The aim is a crystal among 11 crystals of the Cu3Au type whose elastic constant C11 is 151.1 GPa, within 6.0 GPa. The elastic constant C11 is obtained with EAM in LAMMPS for one candidate after another. For each candidate, the volume per atom is known from earlier calculations:

| candidate | volume per atom (Å³) |
|---|---|
| Ni3Au | 12.4 |
| Co3Pd | 12.3 |
| Pd3Pt | 14.6 |
| FeAg3 | 16.0 |
| NiAu3 | 15.6 |
| MgAg3 | 18.2 |
| CoPt3 | 13.9 |
| CoAg3 | 15.6 |
| FeCo3 | 11.3 |
| Cu3Ag | 13.3 |
| MgAu3 | 17.6 |

Earlier results for crystals of the Cu3Au type show that those with a larger volume per atom mostly have a lower elastic constant C11. This trend guided the choice of candidates.

1. The first candidate is Ni3Au, with an elastic constant C11 of 182.9 GPa.
2. This is too high, so a crystal with a larger volume per atom is next: Cu3Ag, at 13.3 Å³. It gives 180.0 GPa.
3. The target lies below this value, so CoPt3, at a larger volume per atom of 13.9 Å³, is calculated next: 356.6 GPa.
4. Contrary to the rule, CoPt3 leads away from the target. The volume per atom alone does not decide the outcome, and the search continues. With the value too high, the next candidate is MgAg3, with a larger volume per atom (18.2 Å³). It yields 96.7 GPa.
5. A linear estimate from the last two results gives a volume per atom of about 17.3 Å³. Of the remaining candidates, MgAu3 (17.6 Å³) is closest. It yields 148.0 GPa.

This is the crystal sought. The search took five runs.